**A target maximum zone-centre phonon frequency without LO shift among crystals of space group I4/mmm**

Here's a search through 11 crystals of space group I4/mmm for a maximum zone-centre phonon frequency without LO shift of 171 cm⁻¹ (tolerance 20 cm⁻¹). Each maximum zone-centre phonon frequency without LO shift is an r2SCAN calculation in VASP, done one candidate at a time.

The table below lists the volume per atom of each candidate, as known from earlier calculations.

| candidate | volume per atom (Å³) |
|---|---|
| TaAl3 | 15.62 |
| Hf2Ag | 20.34 |
| SrPd2As2 | 19.94 |
| Sn3Te2Se | 30.70 |
| YSc2N3 | 12.64 |
| Sr2HfO4 | 15.16 |
| ThPt2Si2 | 17.97 |
| V2Al | 14.03 |
| SrNi2As2 | 18.11 |
| Cr2Ga | 12.20 |
| SiPb2O4 | 13.00 |

The earlier results for crystals of space group I4/mmm point to a trend: a larger volume per atom mostly goes along with a lower maximum zone-centre phonon frequency without LO shift. That's what guides the choice here.

The first candidate is SrNi2As2, and its maximum zone-centre phonon frequency without LO shift comes out at 237 cm⁻¹. That's too high, so next is a crystal with a larger volume per atom: SrPd2As2, at 19.94 Å³. It gives 197 cm⁻¹. Drawing a straight line through the previous two points, the target should be near a volume per atom of 21.13 Å³. The nearest remaining candidate is Hf2Ag, at 20.34 Å³, which gives 162 cm⁻¹. This crystal fits 171 cm⁻¹, which means the search is over after three runs.